Of 8 films with (110) faces, which reaches an ionisation energy of 5.79 eV, within 0.06 eV? Calculations with HSE06+D3(BJ) in VASP answer this, one candidate at a time. Before these calculations, each structure was relaxed with PBE.

For each candidate, the band gap from earlier calculations is:

| candidate | crystal structure | film | band gap (eV) |
|---|---|---|---|
| Al5As3P2(110) | – | 10 Å, P at the surface | 1.458 |
| KBH4(110) | F-43m | 4.7 Å | 6.586 |
| LuN(110) | rock salt | 10.1 Å | 1.559 |
| Al5Sb2As3(110) | – | 10 Å, Sb at the surface | 0.888 |
| InSb(110) | zinc blende | 11.7 Å | 1.078 |
| SrTe(110) | rock salt | 4.8 Å | 2.964 |
| CuCl(110) | zinc blende | 9.6 Å | 2.701 |
| CsCl(110) | rock salt | 12.5 Å | 5.261 |

Among films with (110) faces, those with a larger band gap have mostly had a higher ionisation energy in earlier results, and the search uses this.

The first candidate is LuN(110), with an ionisation energy of 3.67 eV.

The value falls short of the target, so the next candidate has a larger band gap. CsCl(110), at 5.261 eV, gives 6.39 eV.

This is too high, so the next candidate has a smaller band gap: SrTe(110), with 2.964 eV. It gives 5.17 eV.

No crystal met the search. The wanted band gap, inferred from the results and the rule guiding the search, lies between 2.964 eV and 5.261 eV. No remaining candidate has a value in that range. The result nearest to it was CsCl(110)'s, 6.39 eV.